SiO2 (C222_1): search over pressure for a target lattice parameter c

Task: find the pressure at which the lattice parameter c of SiO2 (C222_1) reached 7.919 Å, within 0.020 Å. Calculations were run with MACE-MPA-0 in MACE. The runs were limited to 0, 1.5, 3 and 4.5 GPa. No other settings were possible.

Run 1 was made at 0 GPa and gave 8.403 Å. Since the value was too high and pressure usually shortens the lattice parameters, the setting was moved to 1.5 GPa. That run gave 8.206 Å. Fitting a straight line to the last two runs gave about 3.7 GPa. The closest setting on hand, 3 GPa, was run next and gave 8.043 Å. A linear estimate placed the target at about 4.1 GPa. The run was made at 4.5 GPa instead, as the nearest possible setting, and gave 7.930 Å. This result was close enough to the target of 7.919 Å, within the tolerance, and the search was finished.